The task: find the biaxial strain in the (111) plane at which MnHg (CsCl type) has a maximum atomic spin moment of 3.76 μB, within 0.01 μB. We calculate with LDA in FLEUR. Before these calculations, we relax the crystal structures with PBE. Runs are available at -3, -1.5, 0, +1.5 and +3 % and at no other setting, so the answer must be one of these.

A first calculation at 0 % gives 3.71 μB. We fall short of the target, but one point does not tell us which way to move. A second run at −1.5 % gives 3.66 μB.

A linear estimate from the last two runs points to about +1.5 %. We run at +1.5 %, the closest setting we have, and get 3.76 μB. This result meets the target within the tolerance, and the search ends.

For reference, the table sets out all the runs so far, from first to last.

| strain (%) | max. spin moment of an atom (μB) |
|---|---|
| 0 | 3.71 |
| −1.5 | 3.66 |
| 1.5 | 3.76 |